For TaAlCoRu (P4mm), which biaxial strain in the (001) plane gives a density of states near the Fermi level of 0.587 states/eV per atom, within 0.008 states/eV per atom? Each run is a WC calculation in Elk 10.4.9. The atomic positions and cells were relaxed with PBEsol before this step. The set of possible settings is fixed. It consists of -0.75, 0, +0.75 and +1.5 %.

The first run is at 0 %. It gives 0.570 states/eV per atom. This is too low. One run does not show the direction. A second run at +1.5 % gives 0.521 states/eV per atom. Draw a straight line through the last two results. It meets the target at roughly −0.52 %. Next run: −0.75 %, giving 0.608 states/eV per atom. The target of 0.587 states/eV per atom sits between two neighbouring settings, −0.75 % and 0 %. Neither result is within the tolerance. The best available choice is 0 %, which gives 0.570 states/eV per atom. A linear estimate places the target at about −0.34 %.

Below is every run from the text above, in the order of calculation.

| strain (%) | DOS within 0.2 eV of the Fermi level (states/eV per atom) |
|---|---|
| 0 | 0.570 |
| 1.5 | 0.521 |
| −0.75 | 0.608 |